Using PBEsol in the unnamed plane-wave code, we determined the biaxial strain in the (11-20) plane required for the mean nearest-neighbour distance of TeO3 (R-3c) to equal 1.9233 Å within 0.0010 Å. Runs are available at -4.5, -3, -1.5 and 0 % and at no other settings.

The first calculation, at 0 %, gave 1.9339 Å. The current result was too high, and given that stretching a crystal usually moves its atoms apart, the appropriate next setting was -1.5 %. This run returned 1.9235 Å. The result is within the tolerance, and no further runs were needed. In total the search took two runs.